**Biaxial strain in the (11-20) plane as a handle on the density of CsLaS2 (R-3m)**

Here's the question: at which biaxial strain in the (11-20) plane does the density of CsLaS2 (R-3m) reach 4.28 g/cm³, to within 0.01 g/cm³? We answer it with r2SCAN calculations in VASP 6.6.1. The runs available to us cover -0.8, 0, +0.8 and +1.6 %, and nothing in between.

First we try 0 %, which gives 4.24 g/cm³. Here is the reasoning. The value is too low, and stretching a crystal usually lowers its density. Following that, we pick −0.8 % and get 4.29 g/cm³.

That is within the tolerance, so we stop. An interpolation between the runs gives about −0.640 % as the setting for exactly 4.28 g/cm³.